Effective electron mass among crystals of three elements

Among 12 crystals of three elements, one is sought whose effective electron mass equals 0.322 mₑ, to within 0.020 mₑ. Candidates are calculated one after another with mBJ, using VASP 6.6.1. The calculations rest on crystal structures obtained beforehand by relaxation with PBEsol.

For each candidate the band gap is known from prior calculations, as set out below.

```
candidate  structure  band gap (eV)
Al3P2N        Cmc2_1          2.743
CsTlF2        P4/mmm          4.351
MgZnS2          P3m1          4.076
NbGaO4          Cmmm          2.651
Mg6ZnSe7        R-3m          2.092
Mg2Zn3O5        Imm2          3.209
YAlN2          P-4m2          2.128
GaAlP2          P3m1          2.353
CdHg2S3         Imm2          1.245
Al3InO6           R3          5.585
Zr3SiO8         C2/m          3.538
Na3Ca2Cl7     I4/mmm          6.438
```

Prior results for crystals of three elements suggest that the effective electron mass is mostly larger where the band gap is larger, and the search makes use of this relation.

For Mg2Zn3O5, the first candidate, the effective electron mass is found to be 0.397 mₑ.

This result is too high, so a crystal with a smaller band gap is taken next: Al3P2N, whose band gap is 2.743 eV. It gives 0.401 mₑ.

For Al3P2N, the result moved away from the target in spite of the rule of thumb. Evidently the band gap is not all that matters, and further candidates are considered. Since the value exceeds the target, the search turns to a crystal with a smaller band gap, namely GaAlP2 (2.353 eV). The result is 0.332 mₑ.

The value lies within the tolerance of the target, and the crystal sought has been identified after three runs.